**Finding the pressure that gives AlRu2Mo (Heusler) the wanted volume per atom**

The question for AlRu2Mo (Heusler) is which pressure puts its volume per atom at 13.450 Å³, allowing 0.020 Å³ either way. We find out with PBEsol calculations in VASP 6.6.1. Only the settings 0, 3, 6 and 9 GPa were available for the calculations.

At 0 GPa, the first calculation gives 13.878 Å³. The value so far is too high. Since pressure lowers the volume per atom, the next setting should lie on the side that corrects this, so we try 6 GPa, which gives 13.583 Å³. Going by a straight line through the last two runs, the target lies at about 8.7 GPa. So the next run is at 9 GPa, the nearest possible setting, which gives 13.447 Å³. Since the result now agrees with the target within the tolerance, no further runs are needed.

For reference, every run from this section is collected in the following table, in the order it was carried out.

```
pressure (GPa)  volume per atom (Å³)
0                             13.878
6                             13.583
9                             13.447
```